Which of 10 crystals of three elements has a formation energy of -0.25 eV/atom, within 0.05 eV/atom? The formation energy is calculated for one candidate at a time with PBEsol in VASP 6.6.1.

The mean atomic mass of each candidate is already known and is listed below.

```
candidate  structure  mean atomic mass (u)
ZrTaSi          Pnma                 100.1
Mn3Pt2Re3      P-6m2                 139.2
RhIrO4          Cmmm                  59.9
ZnPb3Se4        P3m1                 125.4
Hg5Te4S         Imm2                 154.5
ZrV2Co2       I4/mmm                  62.2
MnNiSe2        P-3m1                  67.9
ZnFe5O8        F-43m                  33.8
Ni3Au5Sn8      P-3m1                 131.9
Sr2TeS          R-3m                  83.7
```

Within crystals of three elements, earlier work shows that a higher formation energy is mostly found together with a higher mean atomic mass, and candidates are chosen accordingly.

1. The search begins with ZrTaSi, which gives -0.78 eV/atom.
2. The value lies below the target, so Ni3Au5Sn8, whose mean atomic mass of 131.9 u is higher, is calculated next, giving -0.26 eV/atom.

With the target of -0.25 eV/atom met within the tolerance, the search ends here, after two runs, with this crystal.